The question is which of 8 elemental crystals has a bulk modulus of 31.28 GPa, within 5.00 GPa. I calculate the bulk modulus with PET-OMat-S in UPET, one candidate at a time. For each candidate, the volume per atom is known from earlier calculations:

| candidate | volume per atom (Å³) |
|---|---|
| Mg (R-3m) | 22.7 |
| Ti (fcc) | 17.2 |
| C (P4_32_12) | 5.7 |
| Tl (bcc) | 31.4 |
| As (R-3m) | 22.6 |
| Si (diamond) | 20.4 |
| Pd (Fd-3m) | 16.2 |
| Fe (bcc) | 11.4 |

Earlier results for elemental crystals show that those with a larger volume per atom mostly have a lower bulk modulus. This relation guides the choice among the candidates.

1. First run: C, giving 401.10 GPa.
2. Since the result is above the target, I picked a crystal with a larger volume per atom: Tl, at 31.4 Å³. It gives 26.27 GPa.
3. That is too low, so the next candidate should have a smaller volume per atom. I chose Mg, whose volume per atom is 22.7 Å³. It gives 29.74 GPa.

This crystal meets the criterion, so I stopped after three runs.